Finding a crystal with a set surface energy among films with (10-10) faces

To find the crystal among 17 films with (10-10) faces whose surface energy is 2.370 J/m², within 0.100 J/m², the candidates were calculated one by one with GPAW at the PBE level.

The following table summarises the mean nearest-neighbour distance of each candidate as known from earlier calculations.

| candidate | crystal structure | film | mean nearest-neighbour distance (Å) |
|---|---|---|---|
| LiAuSn(10-10) | P6_3/mmc | 12.3 Å | 2.823 |
| K2Si2Pb2O7(10-10) | P-3 | 9.9 Å | 1.904 |
| SiC(10-10) | NiAs type | 9.9 Å | 2.005 |
| TaN(10-10) | NiAs type | 7.6 Å | 2.175 |
| TlMo3Te3(10-10) | P6_3/m | 8.4 Å | 2.827 |
| TaVC2(10-10) | R-3m | 4.4 Å | 1.988 |
| TiTaB2(10-10) | R-3m | 3.7 Å | 2.005 |
| HgSe(10-10) | P3_221 | 12.4 Å | 2.501 |
| TiTa2C3(10-10) | P-3m1 | 8.2 Å | 2.068 |
| ZnSe(10-10) | wurtzite | 3.5 Å | 2.402 |
| Si5SnC6(10-10) | P31m | 14.3 Å | 1.882 |
| GaSn(10-10) | NiAs type | 3.8 Å | 2.853 |
| Cu3AuSn4(10-10) | P-3m1 | 3.7 Å | 2.612 |
| Pt2Ge(10-10) | P-62m | 17.8 Å | 2.508 |
| CaMgS2(10-10) | R-3m | 6.7 Å | 2.509 |
| Al5Mo(10-10) | P6_322 | 4.3 Å | 2.651 |
| CoRh(10-10) | R-3m | 3.8 Å | 2.474 |

Previous results for films with (10-10) faces reveal a tendency for a larger mean nearest-neighbour distance to accompany a lower surface energy, and the candidates were chosen with this in mind.

The first candidate is K2Si2Pb2O7(10-10), whose surface energy comes out as 0.413 J/m².

Because the last result is too low, Si5SnC6(10-10) was taken next, as its mean nearest-neighbour distance of 1.882 Å is smaller, and the calculation gives 2.360 J/m².

This value is sufficiently close to the target, so this crystal is the one the search was aiming for.